For LaS (rock salt), we look for the biaxial strain in the (001) plane that brings the volume per atom to 25.9 Å³, allowing a tolerance of 0.1 Å³. Each run is a PBE calculation in GPAW. Only the following settings can be computed: -1, 0, +1 and +2 %.

Our starting point is 0 %. There the result is 25.4 Å³. The result is too low. Physics helps with the next choice here: stretching a crystal usually gives it more volume. Following this, we move to +2 %, which gives 26.3 Å³. If we draw a straight line through the last two results, it meets the target near +1.1 %. We therefore run at +1 %, the closest available setting, and obtain 25.9 Å³. This value is close enough to the target, so the search is finished.